# A crystal with a set effective electron mass among crystals of three elements

One at a time, 13 crystals of three elements are calculated with revPBE in Quantum ESPRESSO 7.5 until one reaches an effective electron mass of 0.21 mₑ, within 0.02 mₑ. Before these calculations, all structures had been relaxed with PBE. Earlier calculations give the minimum direct gap of each candidate:

\begin{tabular}{lr}
\hline
candidate & minimum direct gap (eV) \\
\hline
ZnSiN2 (P3m1) & 0.7 \\
TaHO2 (P4/mmm) & 1.7 \\
Sr2I2O (Cmmm) & 2.9 \\
ScAlN2 (R-3m) & 2.6 \\
AlInO3 (I4/mcm) & 0.8 \\
ScGaN2 (R-3m) & 2.7 \\
Y2ZnO4 (R3m) & 2.4 \\
MgAl2O4 (R3m) & 4.5 \\
Cu2PbO2 (I4\_1/amd) & 1.0 \\
Zn2TeSe (P3m1) & 0.6 \\
Na3Li3Sb2 (P3m1) & 1.0 \\
NbAlO4 (I4\_1/a) & 3.1 \\
Na3Li3P2 (P3m1) & 1.2 \\
\hline
\end{tabular}

In earlier results for crystals of three elements, those with a larger minimum direct gap mostly have a larger effective electron mass. The choice of candidate follows this trend.

The first run, on Sr2I2O, yields 0.67 mₑ.

Too high, so the search moves to a smaller minimum direct gap and takes TaHO2 (1.7 eV), which yields 0.50 mₑ.

Above the target. Next is Cu2PbO2, whose minimum direct gap is smaller at 1.0 eV, giving 0.37 mₑ.

Since the result lies above the target, Zn2TeSe comes next, with a smaller minimum direct gap of 0.6 eV. Its value is 0.09 mₑ.

Linear estimate: a minimum direct gap of about 0.8 eV. Nearest remaining candidate: AlInO3, at 0.8 eV, giving 0.21 mₑ.

With this result, the crystal sought is found after five runs.